Finding the strain along [0001] under uniaxial stress that gives NbMo2N3 (P-6) a target density

For NbMo2N3 (P-6), find the strain along [0001] under uniaxial stress that gives a density of 8.305 g/cm³, to within 0.005 g/cm³. You compute each setting with PBEsol in VASP. Only the settings -1.5, -0.75, 0, +0.75 and +1.5 % are available for runs.

At 0 %, the first calculation yields 8.361 g/cm³. So far the result is too high. We know that stretching a crystal usually lowers its density. This tells us which side to search, and the next run uses +0.75 %, which gives 8.334 g/cm³. A straight line through the last two runs reaches the target at about +1.56 %. The nearest available setting is +1.5 %, which gives 8.307 g/cm³. The value is within the tolerance, and the search ends after three runs.